Searching lithium vacancies for a chosen defect formation energy

Among 10 lithium vacancies, one was sought with a defect formation energy of 2.439 eV, within 0.200 eV. The PBE calculations, run in SIESTA 5.4.2, took one candidate at a time.

Earlier calculations had already given the outward shift of the neighbours of each candidate, as listed below.

```
candidate   crystal structure                                                    defect  mean outward shift of neighbours (Å)
LiBr                rock salt                              Li vacancy, cell of 53 atoms                                 0.063
Li15Si4                 I-43d               Li vacancy (12-fold site), cell of 37 atoms                                -0.061
LiH2BrO                  Cmcm                Li vacancy (2-fold site), cell of 39 atoms                                 0.245
Li16Nb2N8O                R-3  Li vacancy (next to 6 Li, 3 N and 1 O), cell of 26 atoms                                -0.080
LiHg                CsCl type                              Li vacancy, cell of 31 atoms                                -0.040
LiAl2Ir               Heusler                              Li vacancy, cell of 31 atoms                                -0.104
LiNbF6                    R-3                              Li vacancy, cell of 31 atoms                                 0.039
Li                        bcc                              Li vacancy, cell of 31 atoms                                -0.169
Li7Sn2                   Cmmm                Li vacancy (site 1 of 6), cell of 35 atoms                                -0.190
NaLiSc2Te4             P4/mmm                              Li vacancy, cell of 31 atoms                                -0.012
```

Earlier results for lithium vacancies showed that those with a larger outward shift of the neighbours mostly had a higher defect formation energy, and this guided the choice. First came the Li vacancy in LiBr, and its defect formation energy turned out to be 4.159 eV. With the result too high, the next pick was the Li vacancy in LiHg, whose outward shift of the neighbours was smaller at -0.040 Å. It gave 1.382 eV. A straight line through the last two results put the target at an outward shift of the neighbours of about -0.001 Å. Of the remaining candidates, the Li vacancy in NaLiSc2Te4 came nearest, with -0.012 Å, and it gave 2.318 eV. That was close enough to 2.439 eV, so this crystal was the one the search had been looking for. It took three runs.